## Search among crystals that contain tin for a specified maximum zone-centre phonon frequency without LO shift

The aim of this search is to identify, among 13 crystals that contain tin, one whose maximum zone-centre phonon frequency without LO shift equals 651.91 cm⁻¹ to within 40.00 cm⁻¹. Each candidate was calculated individually with SIESTA at the PBE level.

The table below gives the mean nearest-neighbour distance of each candidate, taken from earlier calculations.

| candidate | structure | mean nearest-neighbour distance (Å) |
|---|---|---|
| GaSnPbH | P3m1 | 2.2092 |
| GeSnSe2 | R-3m | 2.9220 |
| CaGaSnH | P3m1 | 2.1799 |
| Ti3Sn | Cu3Au type | 2.9518 |
| Ni4CuAuSn2 | R-3m | 2.5876 |
| BaSnS2 | R-3m | 3.0651 |
| LiMgPtSn | F-43m | 2.8230 |
| Li2MgSn | P4/mmm | 2.9514 |
| Cu3Ag3Sn2 | Pm | 2.7855 |
| MgAuSn | half-Heusler | 2.8241 |
| GeSnTe2 | R-3m | 3.0899 |
| GeSnS2 | R-3m | 2.8026 |
| K2Sn2O3 | R-3m | 2.3687 |

Previous results for crystals that contain tin show a general tendency for the maximum zone-centre phonon frequency without LO shift to be lower when the mean nearest-neighbour distance is larger, and candidates were chosen with this in mind. We began with Ti3Sn, obtaining a maximum zone-centre phonon frequency without LO shift of 239.19 cm⁻¹. As the result falls short of the target, we turned to Ni4CuAuSn2, whose mean nearest-neighbour distance is smaller (2.5876 Å). The calculated value is 208.20 cm⁻¹. For Ni4CuAuSn2, the value departs from the target instead of approaching it. The mean nearest-neighbour distance alone therefore does not account for the trend. Since the result is too low, a candidate with a smaller mean nearest-neighbour distance was selected, namely GaSnPbH (2.2092 Å), which gives 1216.43 cm⁻¹. A straight line through the last two results puts the target at a mean nearest-neighbour distance of about 2.4211 Å. Of the remaining candidates, K2Sn2O3 comes closest (2.3687 Å), and it gives 653.97 cm⁻¹. This crystal is therefore the one sought, and the search ends here.